Selecting from crystals of four elements by Debye temperature

Which of 10 crystals of four elements reaches a Debye temperature of 125.98 K, within 20.00 K? Each candidate is calculated in turn with optB88-vdW in CP2K 2026.2. Earlier calculations supply the mean nearest-neighbour distance of the candidates, which the table below collects.

| candidate | structure | mean nearest-neighbour distance (Å) |
|---|---|---|
| AlGa2As2P | I-4m2 | 2.4433 |
| AlGaInAs3 | P3m1 | 2.5244 |
| Al3BAs2P2 | P3m1 | 2.2698 |
| ZrHfCN | P3m1 | 2.2954 |
| Ba2TiSnO6 | Fm-3m | 2.1935 |
| Ag2AsPN4 | I-4 | 1.8678 |
| ZnGeSbP | I2_12_12_1 | 2.4942 |
| CsRbICl | P4mm | 3.4750 |
| CsSnI2Cl | P4/mmm | 3.2241 |
| AlGa3Sb3P | R3m | 2.5473 |

The choice is guided by earlier results for crystals of four elements, in which the Debye temperature is mostly lower where the mean nearest-neighbour distance is larger.

The search starts with AlGaInAs3, which gives 295.60 K. Since the result is too high, CsRbICl is taken next, with its larger mean nearest-neighbour distance of 3.4750 Å. It gives 113.36 K. This crystal is therefore the one sought, found after two runs.